Which of 10 crystals of space group Cm has a volume per atom of 11.1 Å³, within 0.6 Å³? Candidates were calculated one at a time using PBEsol in VASP 6.6.1.

The table below gives the known mean atomic mass for every candidate.

```
candidate,mean atomic mass (u)
LiMnTeSe,67.1
Ni3Ag2Sn2,89.9
B6PN5,13.8
ZnHg3Te4,147.2
NbWSi2Ge2,79.7
Zr2WMoN4,64.8
AlIn2BSbAs3,76.7
Al3Ga3As4P2,54.3
Mo2AsP3,60.0
AlGaIn3As5,81.6
```

The choice was guided by earlier results for crystals of space group Cm, among which a higher mean atomic mass mostly went with a larger volume per atom.

A first calculation for NbWSi2Ge2 returned 14.6 Å³. With the result too high, the search moved to a lower mean atomic mass: Zr2WMoN4 (64.8 u), which gave 10.9 Å³. This crystal fulfilled the target, 11.1 Å³, and the search ended after two runs.